The task is to find the share of Al replaced by Ga at which Al2AsP (P-4m2) has a lattice parameter a of 4.0355 Å. A deviation of 0.0050 Å is allowed. Each run is a calculation with GFN1-xTB, done in tblite. The runs can be done at 0, 25, 50, 75 and 100 %. No other settings are possible.

At 75 %, the first calculation gives 4.0073 Å. Too low. With one point we cannot tell which way to move. So we try 25 %. The result is 3.9537 Å.

The value moved away from the target. We therefore try 100 % instead. It gives 4.0348 Å. This value is close enough to the target of 4.0355 Å. The search stops here.